Which of 10 crystals of space group P3m1 has a minimum optical phonon frequency of 160 cm⁻¹, within 3 cm⁻¹? To find out, we calculate the minimum optical phonon frequency of one candidate after another with LDA in CP2K. The following table lists the bulk modulus of each candidate, taken from earlier calculations.

```
candidate	bulk modulus (GPa)
Ti2Se3S	46.9
YGaN2	138.0
Al4As3P	77.7
SiGePbC	91.8
Al2GaNi2	157.3
Ge2SnTe2Se	45.1
Si3Ge3Sn2	70.3
GaInSbN	77.7
AlIn2Sb2As	53.2
Al2GaP3	89.2
```

Since earlier results for crystals of space group P3m1 show that a higher bulk modulus mostly goes with a higher minimum optical phonon frequency, the bulk modulus serves as a guide in this search. The first candidate is Si3Ge3Sn2, and its minimum optical phonon frequency comes out as 42 cm⁻¹. The result lies below the target. We therefore move to a higher bulk modulus and calculate Al2GaNi2 (157.3 GPa), which yields 159 cm⁻¹. This crystal is the one sought, and the search ends with two runs in total.